**Tuning the minimum direct gap of Ba3ZrTi2O9 (Pmm2) through the strain along [001] under uniaxial stress**

To find the strain along [001] under uniaxial stress that brings the minimum direct gap of Ba3ZrTi2O9 (Pmm2) to 2.46 eV within 0.01 eV, a series of PBEsol calculations was run in SIESTA. Calculations are, however, available only at -1, 0, +1 and +2 %, so the answer must be drawn from these settings alone.

The calculation at 0 % returns 2.50 eV. The result lies above the target, but one run cannot indicate the direction to move. A second run at +2 % gives 2.62 eV. A linear estimate from the last two points places the target near −0.7 %, so the next run is at −1 %, the closest setting available. It gives 2.46 eV. This falls within the tolerance, and the search concludes after three runs.